The task is to find the share of Hf replaced by Zr that brings the lattice parameter c of Hf6CN5 (C2/m) to 6.475 Å within 0.006 Å. To this end, calculations were performed with r2SCAN in VASP. The available settings are limited to 0, 16.7, 66.7, 83.3 and 100 %, and calculations at intermediate values are not possible.

The initial run was made at 0 % and produced 6.404 Å. The starting setting was the most extreme one available. Its value fell short of the target. Settings on the far side do not exist, so the search moved the other way. With 16.7 %, the value is 6.426 Å. A linear estimate from the last two results places the target at about 54 %. The run was made at 66.7 %, the closest setting available, and yielded 6.479 Å. With 6.479 Å at 66.7 %, the target has been met, after three runs.